The task is to find the biaxial strain in the (0001) plane at which the strain normal to the plane of Co5Cu (P-6m2) reaches -1.2 %, within 0.2 %. This is answered by calculations with SevenNet-0 in SevenNet. The settings for which runs can be made are limited to -3, -1.5, +1.5 and +3 %. Values between or beyond these cannot be calculated.

Starting at +3 %, the calculation gives -2.2 %. The result so far is too low, and since a crystal that is stretched in a plane usually gets thinner across it, the setting -1.5 % is the appropriate next step. It gives 1.1 %. The straight line through the two most recent results meets the target at roughly +1.6 %. At +1.5 %, the nearest setting available, the result is -1.1 %. This result is acceptable within the tolerance, which ends the search.